We want the biaxial strain in the (111) plane that brings the volume per atom of Ca2Ta2O7 (Fd-3m) to 13.598 Å³, with a tolerance of 0.020 Å³. To find it, we run calculations with CHGNet 0.3.0 in the chgnet package at several settings. The available settings are limited to -0.75, 0, +0.75 and +1.5 %.

We start at 0 %. The result is 13.311 Å³.
The value so far is too low. Since stretching a crystal usually gives it more volume, the next setting should be +1.5 %. It gives 13.592 Å³.
We are within the tolerance now, and the search stops.